Finding the share of Al replaced by Hf at which AlNi (CsCl type) reached the lattice parameter a we wanted

The question was at which share of Al replaced by Hf the lattice parameter a of AlNi (CsCl type) would reach 2.867 Å, within 0.002 Å, and we answered it with r2SCAN+rVV10+SOC calculations in the unnamed plane-wave code. Only the settings 0, 3.12, 6.25 and 12.5 % are admissible for the calculations.

The first run, at 0 %, gave 2.857 Å. That first run, at the outermost setting, gave a value that was too low. Nothing lay past it, so we went the other way to 3.12 %, and the result was 2.868 Å. That fell inside the tolerance, and we were done after two runs. Between the runs, an interpolation put exactly 2.867 Å at roughly 2.84 %.